We are looking for a crystal with a formation energy of -1.768 eV/atom, give or take 0.050 eV/atom, among 13 crystals of space group C2/c. Each candidate is calculated in turn with PBE+U, using VASP 6.6.1.

Below, for each candidate, is its mean atomic mass, which is known beforehand.

| candidate | mean atomic mass (u) |
|---|---|
| Cs2Rb2Cr2O5 | 56.43 |
| Ta2Zn2CoO8 | 52.28 |
| MnSbO2F2 | 41.12 |
| Sr3MnTlO6 | 56.20 |
| NaCo2AgO3 | 42.39 |
| NaFe2PbF9 | 39.45 |
| Na2CoF5 | 24.99 |
| VPbP2O8 | 37.34 |
| MnZnF5 | 30.76 |
| BaVP2O8 | 31.52 |
| CrCu3F7 | 34.15 |
| MnTlFeF6 | 47.68 |
| NiAgMo2O8 | 40.54 |

As a guide: in earlier results for crystals of space group C2/c, a higher mean atomic mass usually came with a higher formation energy.

We begin with VPbP2O8. Its formation energy is calculated as -2.557 eV/atom. Below target, hence a candidate with a higher mean atomic mass: Ta2Zn2CoO8, with 52.28 u, giving -2.550 eV/atom. That is too low, so a crystal with a higher mean atomic mass is next: Cs2Rb2Cr2O5, whose mean atomic mass is 56.43 u. It gives -1.770 eV/atom. This is the crystal we were looking for, so the search stops here.